Finding the pressure that gives La2AlFeO6 (Fm-3m) the wanted volume per atom

We're searching for the pressure that gives La2AlFeO6 (Fm-3m) a volume per atom of 11.299 Å³, plus or minus 0.020 Å³, by running r2SCAN in the unnamed plane-wave code at several settings. We can only run the calculation at a fixed set of settings, namely 0, 2.5, 5 and 7.5 GPa.

Our first setting is 0 GPa, and it gives 11.441 Å³. The current value is too high. It is known that pressure lowers the volume per atom. Following that, the next setting is 5 GPa, with a result of 11.173 Å³. Using a straight line through the two latest runs, we'd expect the target at about 2.6 GPa. We run the nearest setting, 2.5 GPa, and get 11.303 Å³. That is within the tolerance, so the search ends here, after three runs.